We want to find the biaxial strain in the (001) plane at which the density of IrO2 (rutile) comes to 11.410 g/cm³, to within 0.020 g/cm³, using PET-OMat-S calculations in UPET. Only the settings -2.25, -1.5, -0.75 and 0 % are available for runs.

The search begins at 0 %, with a result of 11.313 g/cm³.

Our current value was too low. Physics helps here: stretching a crystal usually lowers its density. That fixes the side of the next setting, -1.5 %, and the run there gave 11.539 g/cm³.

The last two runs define a straight line that crosses the target at about -0.64 %. At -0.75 %, the closest setting we can use, the result is 11.423 g/cm³.

That result falls inside the tolerance, and the search ends after three runs.